Among 11 crystals that contain yttrium, we seek one with a maximum zone-centre phonon frequency without LO shift of 467.7 cm⁻¹, allowing a deviation of 10.0 cm⁻¹. Each candidate is calculated separately with PET-OMAD-S, using UPET 0.3.1.

The following table lists the candidates together with their mean nearest-neighbour distance, which earlier calculations had already provided.

<table>
<tr><th>candidate</th><th>structure</th><th>mean nearest-neighbour distance (Å)</th></tr>
<tr><td>Y3InC</td><td>Pm-3m</td><td>2.63</td></tr>
<tr><td>Y2InN3</td><td>I4/mmm</td><td>2.35</td></tr>
<tr><td>YSc4N5</td><td>R-3m</td><td>2.26</td></tr>
<tr><td>YInN2</td><td>P4/mmm</td><td>2.38</td></tr>
<tr><td>RbYS2</td><td>R-3m</td><td>2.88</td></tr>
<tr><td>YCo2Si2</td><td>I4/mmm</td><td>2.39</td></tr>
<tr><td>YGaN2</td><td>Cm</td><td>2.04</td></tr>
<tr><td>Y4HfN5</td><td>I4/m</td><td>2.32</td></tr>
<tr><td>YOF</td><td>R-3m</td><td>2.30</td></tr>
<tr><td>Y2Al3SiSn</td><td>Cm</td><td>2.73</td></tr>
<tr><td>YSc2In2N5</td><td>R3m</td><td>2.29</td></tr>
</table>

For crystals that contain yttrium, earlier results show that the mean nearest-neighbour distance and the maximum zone-centre phonon frequency without LO shift mostly move in opposite directions, with a larger mean nearest-neighbour distance usually meaning a lower maximum zone-centre phonon frequency without LO shift. This pattern guided which candidates were tried.

The search begins with Y2Al3SiSn, and the calculation gives 324.7 cm⁻¹. The result is too low. A crystal with a smaller mean nearest-neighbour distance is chosen next, namely YCo2Si2, with 2.39 Å, and the calculation gives 415.0 cm⁻¹. The last two results, joined by a straight line, point to a mean nearest-neighbour distance of about 2.19 Å. Since YSc4N5 comes nearest among those left, with 2.26 Å, it is calculated next and gives 643.4 cm⁻¹. A linear estimate from the last two results suggests a mean nearest-neighbour distance of about 2.36 Å. Among the crystals not yet calculated, Y2InN3 is the closest, at 2.35 Å, and its result is 556.0 cm⁻¹. Drawing a straight line through the two most recent results places the target near a mean nearest-neighbour distance of 2.44 Å. The nearest remaining candidate is YInN2 (2.38 Å), which yields 467.2 cm⁻¹. With this the search ended, since this crystal meets the target of 467.7 cm⁻¹, after five runs in total.